## Locating a target lattice parameter a for Al4In2SbN5 (P3m1) by scanning the pressure

The target is a lattice parameter a of 3.1847 Å (within 0.0010 Å) for Al4In2SbN5 (P3m1). Calculations with rev-vdW-DF2 in VASP locate the required pressure. The accessible settings are limited to 0, 1, 2 and 3 GPa.

We start at 1 GPa and obtain 3.1919 Å. Because pressure usually shortens the lattice parameters, a result that is too high points to 2 GPa as the next setting. This run gives 3.1841 Å. This lies within the tolerance of the target, so the search ends after two runs. By interpolation, a value of exactly 3.1847 Å lies at about 1.92 GPa.